In this example we search 13 crystals of three elements for a formation energy of −0.78 eV/atom, allowing 0.09 eV/atom, and we calculate the formation energy of one candidate at a time with HSE06 in the unnamed code.

Before starting, we list the mean nearest-neighbour distance of each candidate, which is known from earlier calculations.

```
candidate  structure  mean nearest-neighbour distance (Å)
Zr3NbC4         Cmmm                               2.2891
Fe2IrSn        F-43m                               2.6775
HfTaSi          Fmmm                               2.6569
Ga7InSb8       F-43m                               2.6700
Ga3AsN2       Cmc2_1                               2.0498
ZrCuN2          P3m1                               2.0273
Ta5Nb3N8        Amm2                               2.1936
LuWO4           Cmmm                               1.9848
Lu2BiN        P4/nmm                               2.4510
Ir3Ru3W2       P-6m2                               2.6831
Y3GaO          Pm-3m                               2.5364
AlWO4           C2/m                               1.8973
Mo6As5P        P-62m                               2.4910
```

For crystals of three elements, earlier results suggest that the mean nearest-neighbour distance and the formation energy tend to rise together: a larger mean nearest-neighbour distance mostly comes with a higher formation energy. This helps us choose among the candidates. For the first candidate, AlWO4, the formation energy comes to −2.52 eV/atom. To raise the result, a candidate with a larger mean nearest-neighbour distance is selected: Y3GaO (2.5364 Å), giving −1.47 eV/atom. As the last result is too low, we pick Fe2IrSn, whose mean nearest-neighbour distance of 2.6775 Å is larger, and find −0.15 eV/atom. A linear estimate from the last two results places the target near a mean nearest-neighbour distance of 2.6102 Å. Among those left, HfTaSi comes closest with 2.6569 Å, and the calculation gives −0.73 eV/atom. With this result inside the tolerance, we have found the crystal we were looking for.